The search runs over 10 bromine vacancies. The target defect formation energy is 2.08 eV, within 0.09 eV. One candidate at a time gets a PET-OMat-S calculation in UPET. First, the known values. Earlier calculations give each candidate's maximum shift of a host atom, as listed here.

```
candidate  crystal structure                                                               defect  max. shift of a host atom (Å)
CuAgBr2                P-4m2                                         Br vacancy, cell of 31 atoms                            1.5
Hg2PBr                   R3m                                         Br vacancy, cell of 27 atoms                            0.6
CsAlBr4                 Pnma                           Br vacancy (site 2 of 3), cell of 23 atoms                            0.9
Li4BrCl3                Cmmm                                         Br vacancy, cell of 31 atoms                            0.1
Li6BrClO2             P4/mmm                                         Br vacancy, cell of 39 atoms                            0.1
TaAsBr                     –                                  Br vacancy, sheet, cell of 35 atoms                            1.3
CsLiBr2               P4/nmm                           Br vacancy (6-fold site), cell of 31 atoms                            0.5
LiBr                wurtzite                                         Br vacancy, cell of 35 atoms                            0.4
CdBr2                      –                                  Br vacancy, sheet, cell of 35 atoms                            0.3
CsKIBr                  Pmm2  Br vacancy, +1% biaxial strain in the (100) plane, cell of 31 atoms                            0.6
```

Among bromine vacancies, earlier results link the two properties. A larger maximum shift of a host atom mostly comes with a lower defect formation energy. That guides the next choice.

The first candidate is the Br vacancy in Li4BrCl3. Its defect formation energy comes out at 3.89 eV. That is too high. So we want a crystal whose maximum shift of a host atom is larger. We take the Br vacancy in CsAlBr4, with a maximum shift of a host atom of 0.9 Å. It gives 3.26 eV. The result is too high, so the next maximum shift of a host atom should be larger. The Br vacancy in TaAsBr has 1.3 Å. It gives 2.02 eV. That is close enough to the target. This crystal is the one, and it took three runs to find.